### Search over biaxial strain in the (0001) plane for a wanted volume per atom of La2MgIn9 (P-3m1)

This workflow looks for the biaxial strain in the (0001) plane that brings the volume per atom of La2MgIn9 (P-3m1) to 25.19 Å³, allowing a deviation of 0.10 Å³, and answers the question with r2SCAN calculations in the unnamed plane-wave code. Runs are possible only at the following settings: -3, -1.5, 0, +1.5 and +3 %.

The search begins at 0 %, where the calculation gives 26.36 Å³.

The latest result is too high. The next setting is taken from the side indicated by the fact that stretching a crystal usually gives it more volume, so the search proceeds to -3 %, where the value is 25.23 Å³. This meets the target within the allowed tolerance, and the search ends with two runs in total.